The task is to determine the biaxial strain in the (010) plane that brings the band gap of OsAs2 (Pnnm) to 0.615 eV, allowing a deviation of 0.008 eV. Each run is a PBEsol calculation in GPAW. Consider only 0, +0.5, +1 and +1.5 %, since runs at any other setting are not possible here.

The run at +1.5 % returns 0.554 eV.

The first value is too low, and it was obtained at an end of the range. Only one direction is left. Setting +0.5 % gives 0.632 eV.

We next take +1 %, between +0.5 % and +1.5 %, whose results enclose the target. It gives 0.593 eV.

The settings +0.5 % and +1 % are neighbours, and the target 0.615 eV lies between their results, but neither result is within the tolerance. The closer of the two is +0.5 %, with 0.632 eV. Linear interpolation between the two results reaches the target at about +0.72 %.